The aim is to find the thickness of a film with (11-20) faces that gives AlGaInN3 (P3m1) a mean nearest-neighbour distance of 1.9221 Å, within 0.0010 Å. This is worked out with a series of calculations using PET-OMat-S in UPET. The possible settings are 4.9, 6.6, 8.2 and 9.9 Å. Runs at other values are not an option.

The first run, at 4.9 Å, gives 1.9014 Å.

The opening run sat at one end of the range of settings, and its value was too low. With only one direction left to explore, we move to 6.6 Å, which produces 1.9074 Å.

That was a step the right way, but not a big enough one. At 8.2 Å, further along, the result is 1.9226 Å.

That is close enough, and the search ends.